Matching a target volume per atom among crystals that contain titanium

To find which of 15 crystals that contain titanium came to a volume per atom of 8.70 Å³, within 0.50 Å³, candidates were calculated singly in VASP 6.6.1 with PBEsol. The mean atomic mass was already known for each candidate and is listed below.

<table>
<tr><th>candidate</th><th>structure</th><th>mean atomic mass (u)</th></tr>
<tr><td>TiMoN2</td><td>R-3m</td><td>43.0</td></tr>
<tr><td>Ti2Ni3PdSi2</td><td>Pmm2</td><td>54.3</td></tr>
<tr><td>HfTi3Si4</td><td>Pm</td><td>54.3</td></tr>
<tr><td>TiSi3O8</td><td>P2/m</td><td>21.7</td></tr>
<tr><td>Ti2RuBiO6</td><td>R3</td><td>50.2</td></tr>
<tr><td>TiZnCdSe4</td><td>I-4</td><td>77.4</td></tr>
<tr><td>Hf5TiN6</td><td>C2/m</td><td>85.4</td></tr>
<tr><td>TiNbAl3RhRu4</td><td>Amm2</td><td>72.9</td></tr>
<tr><td>HfTiNO</td><td>R3m</td><td>64.1</td></tr>
<tr><td>HfTiO4</td><td>I4_1md</td><td>48.4</td></tr>
<tr><td>TiPd4Ge</td><td>P-6m2</td><td>91.0</td></tr>
<tr><td>TiTaSi2Ge2</td><td>F222</td><td>71.7</td></tr>
<tr><td>BaTi2PbO6</td><td>Fm-3m</td><td>53.6</td></tr>
<tr><td>Ti2Al3RhRu4</td><td>P4mm</td><td>68.4</td></tr>
<tr><td>Zr3Ti</td><td>Cu3Au type</td><td>80.4</td></tr>
</table>

The search was guided by a trend seen earlier for crystals that contain titanium: where the mean atomic mass was higher, the volume per atom was mostly larger as well. First, Ti2Al3RhRu4 was taken, giving a volume per atom of 13.58 Å³. To bring the value down, HfTiO4 was calculated next, its mean atomic mass being 48.4 u and thus lower. The result was 11.35 Å³. From the last two results, a straight line gave a mean atomic mass of about 24.6 u for the target. TiSi3O8, at 21.7 u, was the nearest remaining crystal and gave 8.48 Å³. As this crystal met the target of 8.70 Å³, it was taken as the result of the search.